At what pressure does the Fermi velocity of InTe (rock salt) reach 10.234 ×10⁵ m/s, to within 0.030 ×10⁵ m/s? We answer this with PBEsol calculations in CP2K 2026.2. Since calculations could be done at 0, 0.5, 1 and 2 GPa only, the question must be answered among these values.

Starting at 0.5 GPa, we find 10.379 ×10⁵ m/s. The value is above the target. With only one point we cannot tell the direction, so we try 2 GPa as well, which gives 10.787 ×10⁵ m/s. The linear estimate from the last two runs is about -0.03 GPa. The nearest setting we can use is 0 GPa, giving 10.228 ×10⁵ m/s. This is within the tolerance, so the search ends here.

All of the calculations mentioned so far appear below, listed in the order in which they were run.

| pressure (GPa) | mean Fermi velocity (×10⁵ m/s) |
|---|---|
| 0.5 | 10.379 |
| 2 | 10.787 |
| 0 | 10.228 |